### Al2Ru (Fddd): finding the share of Al replaced by Ga that gives a target volume per atom

The question addressed by these TM calculations in VASP is at which share of Al replaced by Ga the volume per atom of Al2Ru (Fddd) equals 13.728 Å³, within a tolerance of 0.008 Å³. Only the settings 0, 25, 50 and 75 % were available for the runs.

A first calculation at 75 % returns 13.833 Å³.

The opening run sat at one end of the available settings, and the value it produced was too high. The remaining candidates all lie on one side, so 50 % comes next. Its result is 13.729 Å³.

The result lies within the tolerance, and the search is complete after two runs.